Dependence of the volume per atom of PbTe (rock salt) on share of Te replaced by S

Calculations with SevenNet-l3i5, performed in SevenNet, are used to determine the share of Te replaced by S at which PbTe (rock salt) attains a volume per atom of 28.98 Å³, within 0.40 Å³. Results may be obtained at 0, 25, 50, 75 and 100 %, but not at intermediate or other settings.

Starting at 100 %, the calculation gives 27.12 Å³. The value from the first run was too low, and that run already used an extreme setting. So the search can only go one way. 75 % comes next and gives 29.23 Å³. This satisfies the tolerance. In total the search comprised two runs. An interpolation between the runs gives about 78.0 % for exactly 28.98 Å³.